Calculations with PBE in GPAW 26.7.0 are used to find the strain along [001] under uniaxial stress for which MgGeO3 (C2/c) attains a band gap of 2.69 eV, to within 0.01 eV. The crystal structures had previously been relaxed with PBEsol. The settings considered here are restricted to 0, +1.2, +2.4 and +3.6 %.

The first run, at +2.4 %, yields 2.64 eV.

As the value lies below the target and one run alone does not indicate the trend, 0 % is tried next, giving 2.74 eV.

A linear estimate from the last two runs places the target near +1.2 %. The closest setting available is +1.2 %, and it yields 2.69 eV.

The result is therefore sufficiently close to the target of 2.69 eV, and no further runs were needed.